We search 15 crystals that contain aluminium for a band gap of 1.164 eV within 0.200 eV, running WC in PySCF on one candidate after another. The structures are relaxed with PBEsol first and then used as they are.

Below, the table shows the mean atomic mass already available for all candidates.

<table>
<tr><th>candidate</th><th>structure</th><th>mean atomic mass (u)</th></tr>
<tr><td>AlRu</td><td>CsCl type</td><td>64.03</td></tr>
<tr><td>Sc3AlN4</td><td>P-43m</td><td>27.23</td></tr>
<tr><td>Ba3Hf3Al2</td><td>P-4m2</td><td>125.18</td></tr>
<tr><td>YAlO3</td><td>R-3c</td><td>32.78</td></tr>
<tr><td>Eu2Al3Ga</td><td>R-3m</td><td>75.76</td></tr>
<tr><td>AlInP2</td><td>P-4m2</td><td>50.94</td></tr>
<tr><td>YAl2GaN4</td><td>P-42m</td><td>33.58</td></tr>
<tr><td>Al2BiAs</td><td>P-4m2</td><td>84.47</td></tr>
<tr><td>Eu2ZnAl3</td><td>R-3m</td><td>75.04</td></tr>
<tr><td>AlInP2</td><td>R3m</td><td>50.94</td></tr>
<tr><td>Al2S3</td><td>R-3c</td><td>30.03</td></tr>
<tr><td>Al2AsP</td><td>R3m</td><td>39.96</td></tr>
<tr><td>AlGaBi2</td><td>P3m1</td><td>128.67</td></tr>
<tr><td>LaYAl2O6</td><td>R32</td><td>37.78</td></tr>
<tr><td>AlBN2</td><td>P3m1</td><td>16.45</td></tr>
</table>

Within crystals that contain aluminium, a higher mean atomic mass mostly means a smaller band gap, as earlier results show. This trend steers the selection. The first calculation, for LaYAl2O6, returns a band gap of 4.623 eV. To bring the value down, we pick a crystal with a higher mean atomic mass, Al2BiAs at 84.47 u. It gives 0.163 eV. A straight line through the last two results puts the target at a mean atomic mass of about 73.99 u. The closest remaining candidate is Eu2ZnAl3, at 75.04 u, and it gives 0.000 eV. The value for Eu2ZnAl3 goes the wrong way despite its mean atomic mass. The rule of thumb has limits, and the search carries on. To raise the value, we pick a crystal with a lower mean atomic mass, AlInP2 (R3m) at 50.94 u. It gives 1.265 eV. That result matches the target within the tolerance, and this crystal is the one the search looks for.